## Strain along [001] under uniaxial stress as a control on the volume per atom of Nb2CN (Pmmn)

The question here concerns Nb2CN (Pmmn): for what strain along [001] under uniaxial stress is its volume per atom equal to 10.69 Å³, within 0.01 Å³? I address it with PBEsol, as implemented in VASP. Calculations are available only at the following settings: -2, -1, 0, +1 and +2 %.

At 0 %, the starting point, the result is 10.78 Å³.

The value so far is too high. Since stretching a crystal usually gives it more volume, I move to -2 %, which gives 10.69 Å³.

That is close enough to 10.69 Å³, and the search is complete.